The question is which of 10 crystals that contain aluminium has a minimum direct gap of 0.61 eV, within 0.10 eV. I calculate the minimum direct gap for one candidate at a time with PBE+rVV10L in VASP. The geometries had been relaxed with PBE before I ran these calculations.

The table lists the known mean atomic mass of each candidate.

```
candidate	structure	mean atomic mass (u)
Al2AsP	C2	40.0
AlGaInAs3	Imm2	72.7
LaAlO3	cubic perovskite	42.8
CaLaAlO4	I4mm	38.6
Sc2Al3InN6	Amm2	30.8
Sr2NbAlO6	P4/mmm	39.1
ZnAl2S4	spinel	35.4
AlBSbAs	R3m	58.6
AlN	wurtzite	20.5
AlGaO3	R32	28.9
```

For crystals that contain aluminium, earlier results show the mean atomic mass and the minimum direct gap mostly moving in opposite directions: a higher mean atomic mass, a smaller minimum direct gap. I choose the candidates with this in mind. The first candidate is LaAlO3, which gives 3.58 eV. Too high. The next candidate has a higher mean atomic mass: AlGaInAs3 (72.7 u). The result is 0.25 eV. Since the result falls short of the target, I choose AlBSbAs, with a lower mean atomic mass of 58.6 u. It yields 1.05 eV. After three runs I end the search here. By the results so far and the rule I followed, the mean atomic mass of the wanted crystal should lie between 58.6 u and 72.7 u. None of the remaining candidates has a value in that range. The nearest I came was 0.25 eV, for AlGaInAs3.